For Mg4Zn3O7 (R3m), the task is to locate the pressure that gives a minimum direct gap of 2.416 eV, with a tolerance of 0.010 eV. The runs are done with PBE in VASP 6.6.1. Runs exist for 0, 2, 4 and 8 GPa and for no other settings, so the question has to be answered on this grid.

We start at 0 GPa and obtain 2.170 eV. Since the first run, made at the end of the range, gave a value that was too low, every setting that could raise it lies on the same side. We take 2 GPa next and find 2.235 eV.

From a straight line through the two latest points, the target should lie near 7.6 GPa. The closest setting available, 8 GPa, yields 2.419 eV. With 2.419 eV at 8 GPa, the target of 2.416 eV is met, and the search ends after three runs.